Searching among crystals that contain sodium for a target transverse speed of sound

Among 14 crystals that contain sodium, we look for a transverse speed of sound of 1.70 km/s, within 0.09 km/s. The transverse speed of sound of each candidate is calculated in turn, with MACE-MPA-0 in MACE. The table below lists the mean nearest-neighbour distance of each candidate, taken from earlier calculations.

```
candidate             mean nearest-neighbour distance (Å)
NaSn3 (Cu3Au type)                                   3.35
NaLi2Ga3Se3S3 (P31m)                                 2.58
NaLaSn2O6 (P4/mmm)                                   2.20
NaLi6BiO6 (R-3m)                                     2.05
Na4Mg2Se3S (Fmm2)                                    2.71
NaLiMn2O4 (P2/m)                                     2.05
NaLiS2 (P3m1)                                        2.46
NaLi2CuO2 (I4mm)                                     1.95
Ba2NaBrO6 (Fm-3m)                                    2.10
Na3Li5Se4 (P-43m)                                    2.73
Na2BeSiO4 (Pc)                                       1.82
NaHfCu3Se4 (P-43m)                                   2.54
NaAs (P4/mmm)                                        3.00
Na6SbPS8 (P-4)                                       2.48
```

We can use what is known about crystals that contain sodium. In earlier results, those with a larger mean nearest-neighbour distance mostly had a lower transverse speed of sound, and we choose the next candidate accordingly. The search starts at NaLiMn2O4, and the transverse speed of sound we obtain is 3.88 km/s. That is too high, so we turn to a crystal with a larger mean nearest-neighbour distance: NaAs, with 3.00 Å. It gives 2.37 km/s. Too high. We therefore choose NaSn3, with a larger mean nearest-neighbour distance of 3.35 Å, and obtain 1.51 km/s. After three runs, the search ends without a match. The results so far, together with the rule that guided the search, place the wanted crystal at a mean nearest-neighbour distance between 3.00 Å and 3.35 Å, but none of the untried candidates falls in that range. The closest result was that of NaSn3, at 1.51 km/s.